Searching crystals that contain gallium for a target effective electron mass

In this example we search 12 crystals that contain gallium for an effective electron mass of 0.509 mₑ, allowing 0.020 mₑ, and we calculate the effective electron mass of one candidate at a time with PBEsol in the unnamed plane-wave code. The table below gives the band gap of every candidate, taken from earlier calculations.

| candidate | structure | band gap (eV) |
|---|---|---|
| Ga3In2N5 | C2 | 0.64 |
| Sc3GaIn2N6 | P3m1 | 0.96 |
| AlGa10InAs2P10 | P1 | 0.47 |
| Be2GaCuS4 | I-42m | 2.09 |
| LiGaS2 | I-42d | 2.99 |
| Al2Ga3InN6 | P3m1 | 1.10 |
| AlGaInAs3 | Cc | 0.58 |
| NbGaO4 | P2/c | 3.10 |
| YScGaInN4 | R3m | 0.94 |
| Al2GaB5N8 | Pm | 3.92 |
| Lu3GaO6 | R-3 | 3.74 |
| AlGaHgSe4 | I-4 | 1.31 |

For crystals that contain gallium, earlier results suggest that the band gap and the effective electron mass tend to rise together: a larger band gap mostly comes with a larger effective electron mass. This helps us choose among the candidates.

The search opens with AlGa10InAs2P10, whose calculated effective electron mass is 0.229 mₑ. As the last result is too low, we pick Be2GaCuS4, whose band gap of 2.09 eV is larger, and find 0.498 mₑ. Since this is within the tolerance of the target, this crystal is the one we were looking for.